## Band gap of BSb (zinc blende) as a function of share of Sb replaced by As

The aim is to find the share of Sb replaced by As at which the band gap of BSb (zinc blende) equals 0.660 eV to within 0.020 eV. Calculations were performed with PBEsol in Quantum ESPRESSO 7.5. Calculations are available only at 0, 25, 50, 75 and 100 %.

The initial calculation at 25 % yields 0.728 eV.

Since the result exceeds the target and one run does not indicate the direction, a second calculation was made at 75 %. It yields 0.912 eV.

The last two results, connected by a straight line, meet the target at about 7 %. At 0 %, the closest available setting, the result is 0.664 eV.

This value lies within the tolerance of the target, and the search stops here.